## The minimum direct gap of GaSe (single layer) as a function of strain along the line at right angles to a shortest lattice vector under uniaxial stress

At which strain along the line at right angles to a shortest lattice vector under uniaxial stress does the minimum direct gap of GaSe (single layer) reach 2.505 eV, within 0.030 eV? I answer this question with calculations using HSE06@PBE in GPAW 26.7.0. Before these calculations, I relaxed the structures with a different method, PBE. The available data are limited to the settings -3, -1.5, 0, +1.5 and +3 %.

A first calculation at 0 % yields 2.670 eV. That is too high, but from one point alone I cannot tell which direction lowers it. I therefore tried +1.5 % and obtained 2.525 eV. With this result inside the tolerance, no further runs are needed. The search took two runs.